Searching crystals that contain strontium for a target minimum direct gap

We search 8 crystals that contain strontium for a minimum direct gap of 0.75 eV, within 0.10 eV, calculating one candidate at a time with PBEsol in Quantum ESPRESSO.

Known from earlier work, the formation energy of each candidate is shown below.

```
candidate    structure  formation energy (eV/atom)
SrMgFeH6         F-43m                       -0.42
Sr2ZrHfN4         C2/m                       -1.53
SrCdF4          P4/mmm                       -3.04
Sr3As2           P-3m1                       -1.11
SrSi6N8           Imm2                       -1.26
KSrGeO3F         P-6m2                       -2.22
SrLi2TaNbO7       Cmmm                       -2.82
SrCaI2F2          R-3m                       -2.75
```

Within crystals that contain strontium, earlier results link a higher formation energy to a smaller minimum direct gap in most cases. This points the search to the next candidate.

For SrLi2TaNbO7, calculated first, the result is 1.84 eV. This is too high, so a crystal with a higher formation energy is next: KSrGeO3F, with -2.22 eV/atom. It gives 2.77 eV. The result for KSrGeO3F moved away from the target, against the rule of thumb. So the formation energy is not all that counts, and the search continues. Since the value exceeds the target, Sr3As2 follows, with a higher formation energy of -1.11 eV/atom. It yields 0.74 eV. That settles the search: this crystal is the one wanted.